Crystals that contain germanium: selection by minimum direct gap

Objective: a minimum direct gap of 0.6 eV ± 0.1 eV among 12 crystals that contain germanium. Method: LDA in GPAW, one candidate per run. Relaxation of the structures had been done separately with r2SCAN. The known mean atomic mass of each candidate is listed below.

\begin{tabular}{lrr}
\hline
candidate & structure & mean atomic mass (u) \\
\hline
Si5Ge7 & C2 & 54 \\
TiGeO4 & Cmmm & 31 \\
Ga4GeO8 & C2/m & 37 \\
ZrGe2O6 & Immm & 37 \\
SrGe2O5 & P-1 & 39 \\
Ge2Bi2Te3S2 & Cm & 112 \\
Si3Ge5 & Pmm2 & 56 \\
Ge2Sb2S5 & Cm & 61 \\
GeSnSeS & R3m & 76 \\
Mg2TiGeO6 & Cc & 27 \\
GeO2 & Fd-3m & 35 \\
Mg2SiGeO6 & Cm & 25 \\
\hline
\end{tabular}

Among crystals that contain germanium, a higher mean atomic mass has mostly gone with a smaller minimum direct gap in earlier results, and the search uses this to choose the next candidate.

The search begins with TiGeO4, for which the result is 1.1 eV. Above target. The next candidate, SrGe2O5, has a higher mean atomic mass of 39 u and returns 2.4 eV. Contrary to the guiding rule, SrGe2O5 is further from the target. Other factors besides mean atomic mass are involved, and the search goes on. Since the result is above target, GeSnSeS is chosen for its higher mean atomic mass of 76 u. It gives 0.4 eV. This is too low, so a crystal with a lower mean atomic mass is next: Ge2Sb2S5, with 61 u. It gives 0.4 eV. Since the result is below target, Si3Ge5 is chosen for its lower mean atomic mass of 56 u. It gives 0.6 eV. The search ends here with this crystal. Total: five runs.